A band gap of 4.6 eV, within 0.2 eV, is sought among 9 crystals that contain oxygen. Candidates are calculated one after another with PBE+D3(BJ) in Quantum ESPRESSO 7.5. The calculations used structures relaxed beforehand with PBE. The mean atomic mass of each candidate is already known. It is listed below.

```
candidate  structure  mean atomic mass (u)
Zn2CdO3           Cm                  48.5
CdSeO4          Cmcm                  42.6
NaAlO2          R-3m                  20.5
Na2O            Pnma                  20.7
MgZn4SnO6         Cm                  41.7
Zn3Hg2O5         R3m                  67.7
Si2CO6            C2                  18.2
Ag6IClO2      P4/mmm                  84.2
Lu2O3           R-3c                  79.6
```

Among crystals that contain oxygen, a higher mean atomic mass mostly goes with a smaller band gap, according to earlier results. The search made use of this. CdSeO4 is calculated first. Its band gap comes out as 1.7 eV. The result is below the target. So the next candidate has a lower mean atomic mass: NaAlO2, at 20.5 u. It gives 4.7 eV. This crystal is the one sought. The search needed two runs in total.